Selection by mean nearest-neighbour distance among crystals of space group R3c

PET-MAD-S 1.6 calculations in UPET are used to identify, among 13 crystals of space group R3c, a crystal whose mean nearest-neighbour distance equals 2.124 Å within 0.040 Å. One candidate is calculated at a time.

For every candidate, the mean atomic mass is already available and is listed below.

| candidate | mean atomic mass (u) |
|---|---|
| LiNbO3 | 30 |
| LiTaO3 | 47 |
| LaScO3 | 46 |
| CaHgCl3 | 69 |
| CaHgBr3 | 96 |
| NaNbO3 | 33 |
| ScBiO3 | 60 |
| TiZnO3 | 32 |
| ScInO3 | 42 |
| LuAlO3 | 50 |
| CaHgF3 | 60 |
| CaHgI3 | 124 |
| Na3AsS3 | 34 |

The choice of candidates is guided by earlier results for crystals of space group R3c, in which those with a higher mean atomic mass mostly show a larger mean nearest-neighbour distance. The search begins with LuAlO3, for which a mean nearest-neighbour distance of 1.936 Å is calculated. A higher mean atomic mass is sought next because the value is too low, and ScBiO3, with a mean atomic mass of 60 u, gives 2.106 Å. The target of 2.124 Å is thus met by this crystal, and no further candidates were examined.